### Screening of films that contain bismuth for a target ionisation energy

Among 11 films that contain bismuth, a crystal with an ionisation energy of 6.0 eV (tolerance 0.1 eV) is sought. Candidates are calculated one after the other with PBEsol using the unnamed code.

Earlier calculations have given the mean nearest-neighbour distance for every candidate. These values are collected below.

```
candidate	crystal structure	film	mean nearest-neighbour distance (Å)
NbBiO4(110)	Cmc2_1	11.3 Å	1.9765
Ga3Bi2P(100)	Imm2	8.5 Å	2.4743
TiAlBi2O6(11-20)	R-3	11.1 Å	1.9359
AlGa4Bi5(100)	Imm2	9.0 Å	2.7337
Ba2Ag2BiP(11-20)	P-6m2	9.4 Å	2.8062
CuBiTeO(100)	P4/nmm	8.0 Å	2.3252
Ba2FeBiO6(110)	Fm-3m	8.7 Å	2.0854
InBiO3(11-20)	R3c	8.8 Å	2.1251
BiVO4(101)	I4_1/a	14.0 Å	1.8044
AlGaBi2(11-20)	P3m1	8.9 Å	2.7216
Li2NbBiO6(11-20)	R-3	10.4 Å	1.9455
```

For films that contain bismuth, a lower ionisation energy has mostly been found together with a larger mean nearest-neighbour distance in earlier results, and candidates are chosen on this basis.

A first calculation is made for Ba2Ag2BiP(11-20), giving 3.6 eV. Since the result is too low, a smaller mean nearest-neighbour distance is required. The candidate Ba2FeBiO6(110) (2.0854 Å) gives 4.7 eV. As the value lies below the target, BiVO4(101) is selected, having a smaller mean nearest-neighbour distance of 1.8044 Å. It gives 6.0 eV. The crystal looked for is thus identified, its result matching the target of 6.0 eV.